Screening crystals of space group R3m that contain bromine for a target elastic constant C33

Which of 12 crystals of space group R3m that contain bromine has an elastic constant C33 of 41.61 GPa, to within 3.00 GPa? To answer this, the elastic constant C33 is calculated candidate by candidate with PET-OMat-S, using UPET. Earlier calculations provide the formation energy for every candidate, and these values are collected in the table below.

| candidate | formation energy (eV/atom) |
|---|---|
| NiAgAsBr | -0.09 |
| Y2ZnP2Br2 | -1.19 |
| CsYBr2Cl2 | -2.14 |
| Cs2MoBr3Cl3 | -1.48 |
| Cu3Ag2BrCl4 | -0.50 |
| CuAgBr2 | -0.39 |
| CrCuAsBr | -0.02 |
| Mg2AsBr | -0.77 |
| NaYBr2Cl2 | -2.03 |
| KYBr2Cl2 | -2.12 |
| Y2MgP2Br2 | -1.33 |
| Cu2IBr | -0.29 |

Earlier results for crystals of space group R3m that contain bromine show that those with a higher formation energy mostly also have a higher elastic constant C33, and this guides the choice of the next candidate.

The search starts with NiAgAsBr, whose elastic constant C33 is calculated to be 104.51 GPa.

Since the result lies above the target, we turn to a crystal with a lower formation energy, namely NaYBr2Cl2 at -2.03 eV/atom. It gives 27.41 GPa.

From the last two results on a straight line, the target lies at about -1.67 eV/atom in formation energy. The run on Cs2MoBr3Cl3 (-1.48 eV/atom) gives 15.41 GPa.

For Cs2MoBr3Cl3 the result departs from the target instead of approaching it, so the formation energy cannot be all that matters. The search goes on from here. To raise the value toward the target, a crystal with a higher formation energy is chosen next: Cu3Ag2BrCl4, at -0.50 eV/atom, which gives 73.34 GPa.

By a straight line through the last two results, the target lies near a formation energy of -1.04 eV/atom. Y2ZnP2Br2 comes closest among the rest (-1.19 eV/atom) and gives 43.48 GPa.

Since the value falls inside the tolerance, the search ends here with this crystal as the one sought.